Goal: among 15 crystals of two elements, one with a density of 2.05 g/cm³, within 0.20 g/cm³. Candidates run one by one with HSE06 in VASP 6.6.1. Mean atomic mass, already known, for each candidate:

| candidate | structure | mean atomic mass (u) |
|---|---|---|
| CsI | zinc blende | 129.91 |
| TiAl3 | I4/mmm | 32.20 |
| SnSe2 | CdI2 type | 92.22 |
| KCl | rock salt | 37.27 |
| GaN | zinc blende | 41.87 |
| LiH | P6_3/mmc | 3.97 |
| SnAs | rock salt | 96.82 |
| KI | rock salt | 83.00 |
| CdS | wurtzite | 72.23 |
| TiAl | CsCl type | 37.42 |
| MoS2 | P6_3/mmc | 53.36 |
| MgO | zinc blende | 20.15 |
| WC | zinc blende | 97.93 |
| SiO | CsCl type | 22.04 |
| SnTe | rock salt | 123.16 |

The choice is guided by earlier results for crystals of two elements: where the mean atomic mass is higher, the density is mostly higher.

The first candidate, KI, gives 3.02 g/cm³. To bring the result down, CdS was tried, having a lower mean atomic mass of 72.23 u. It gives 4.68 g/cm³. The result for CdS goes the wrong way. Mean atomic mass does not decide everything. Search goes on. To bring the result down, KCl was tried, having a lower mean atomic mass of 37.27 u. It gives 1.93 g/cm³. This crystal meets the target of 2.05 g/cm³ within tolerance. Search ends.